Task: find the biaxial strain in the (001) plane that brings the maximum atomic spin moment of La2NiO4 (I4/mmm) to 0.45 μB (tolerance 0.01 μB). Method: PBEsol, program: Quantum ESPRESSO. Only the following settings are available for calculation: -1, 0, +1 and +2 %.

First run: +1 %, result 0.41 μB. Too low. To find the direction, a second run follows at +2 %, with the result 0.45 μB. This meets the target 0.45 μB within the tolerance. The search ends, having taken two runs.